# Identification among films with (11-20) faces of a crystal with a given ionisation energy

From a set of 11 films with (11-20) faces, a crystal with an ionisation energy of 4.783 eV (tolerance 0.050 eV) is sought. The calculations are carried out with PBEsol in GPAW 26.7.0, for one candidate at a time.

The band gap of each candidate is known from earlier calculations and is listed below.

```
candidate          crystal structure   film  band gap (eV)
AlBSbAs(11-20)                   R3m  7.7 Å          0.553
ZnSnSb2(11-20)                   R3m  4.4 Å          0.473
LaAgF4(11-20)                   R-3m  6.2 Å          2.679
InBAs2(11-20)                    R3m  3.8 Å          1.136
Zn2CdTe2Se(11-20)               P3m1  6.4 Å          1.690
ZnCdSe2(11-20)                  P3m1  6.2 Å          1.937
ScAlN2(11-20)                   P3m1  6.7 Å          2.274
MgHgTeSe(11-20)                 P3m1  8.9 Å          1.319
ScCuS2(11-20)                   P3m1  9.3 Å          1.014
MgGeN2(11-20)                   P3m1  4.8 Å          0.870
LiBC(11-20)                 P6_3/mmc  4.1 Å          0.298
```

Previous results for films with (11-20) faces suggest that the ionisation energy is mostly higher when the band gap is larger, and the candidates are chosen accordingly.

For the first candidate, ZnCdSe2(11-20), the calculation yields 5.864 eV.

That is too high, so the next candidate has a smaller band gap: ZnSnSb2(11-20), at 0.473 eV. It gives 4.812 eV.

The result is within the tolerance, and the search ends with this crystal.